### Which of the crystals of space group R3m meets a target density

Among 14 crystals of space group R3m, one with a density of 3.17 g/cm³ within 0.20 g/cm³ is the goal. We compute the density candidate by candidate with r2SCAN in VASP 6.6.1.

The known mean atomic mass of the candidates is collected in the following table.

| candidate | mean atomic mass (u) |
|---|---|
| AlCdSbSe | 85.0 |
| GaCdSbSe | 95.7 |
| Sc2Ga2InN5 | 41.4 |
| SiSn | 73.4 |
| Ga7Sb2P5 | 63.3 |
| NaCSN | 20.3 |
| LiHO | 8.0 |
| Al4Cd2S7O | 40.9 |
| CoCu2Ag2 | 80.4 |
| MgHgS2 | 72.3 |
| MgSnO3 | 38.2 |
| GaBAs2 | 57.6 |
| Al3In2N5 | 38.1 |
| Al3B2As2P3 | 34.5 |

Earlier results indicate that, within crystals of space group R3m, the density is mostly higher where the mean atomic mass is higher. This trend guides the selection.

A calculation for Sc2Ga2InN5, the first candidate, yields 6.32 g/cm³. The value lies above the target, and LiHO, with a lower mean atomic mass of 8.0 u, comes next. The calculation yields 1.75 g/cm³. From the last two results, a linear estimate places the target at a mean atomic mass of about 18.4 u. We choose NaCSN, whose mean atomic mass of 20.3 u is nearest, and obtain 1.74 g/cm³. The calculation for NaCSN departs from the target instead of approaching it. Other factors besides the mean atomic mass clearly play a part, and the search proceeds. To raise the result, the next candidate is MgSnO3, whose mean atomic mass of 38.2 u is higher. It gives 4.77 g/cm³. The last two results, joined by a straight line, reach the target at a mean atomic mass of about 28.7 u. Next comes Al3B2As2P3, the closest left at 34.5 u, which gives 3.22 g/cm³. The search therefore ends with this crystal, after five runs.